## Finding a target defect formation energy among calcium vacancies

Sought is a crystal among 15 calcium vacancies whose defect formation energy is 1.34 eV (within 0.30 eV). Candidates are calculated one after the other with PET-OMat-S, using UPET 0.3.1.

The outward shift of the neighbours of each candidate, known from earlier calculations, is listed in the table below.

```
candidate  crystal structure                                                                  defect  mean outward shift of neighbours (Å)
K3Ca2SbO6               Fddd                                            Ca vacancy, cell of 23 atoms                                  0.18
Ca3SnH2                 Cmcm                              Ca vacancy (4-fold site), cell of 23 atoms                                  0.21
Ca2Si3C                  R32              Ca vacancy (next to 4 C, 6 Ca and 10 Si), cell of 23 atoms                                 −0.02
CsCaCl3                 Cmmm   Ca vacancy, −1.5% biaxial strain in the (110) plane, cell of 29 atoms                                  0.03
CaPb3             Cu3Au type                                            Ca vacancy, cell of 31 atoms                                 −0.11
Ca3Al2Ge2               Immm                              Ca vacancy (7-fold site), cell of 34 atoms                                 −0.07
SrCa                  P4/mmm                                            Ca vacancy, cell of 31 atoms                                  0.00
Ca2Pt3O8                R-3m                                            Ca vacancy, cell of 25 atoms                                  0.10
CaLaSn              P6_3/mmc                                            Ca vacancy, cell of 35 atoms                                 −0.16
Ca6GeSnO2              Fm-3m                                            Ca vacancy, cell of 29 atoms                                  0.14
CaCN2                   R-3m  Ca vacancy, −0.5% biaxial strain in the (0001) plane, cell of 31 atoms                                  0.24
Ca3As2P                P-62m                              Ca vacancy (site 2 of 2), cell of 35 atoms                                  0.09
CaMgO4                P2_1/c                                            Ca vacancy, cell of 23 atoms                                  0.25
CaZrPt6               P4/mmm                                            Ca vacancy, cell of 31 atoms                                 −0.09
SrCaCu2P2              P-3m1                                            Ca vacancy, cell of 23 atoms                                 −0.02
```

Earlier results for calcium vacancies show that those with a larger outward shift of the neighbours mostly have a higher defect formation energy. This was used to guide the choice of candidates. First, the Ca vacancy in CsCaCl3 is tried, giving 9.61 eV. The result is above the target. The Ca vacancy in CaLaSn, whose outward shift of the neighbours is smaller (−0.16 Å), is calculated next, and 0.97 eV is obtained. Fitting a straight line to the last two results gives an outward shift of the neighbours of about −0.15 Å. So the Ca vacancy in CaPb3 is next, at −0.11 Å. Its result is 1.60 eV. This crystal is therefore the one that was sought, and the search ends after three runs.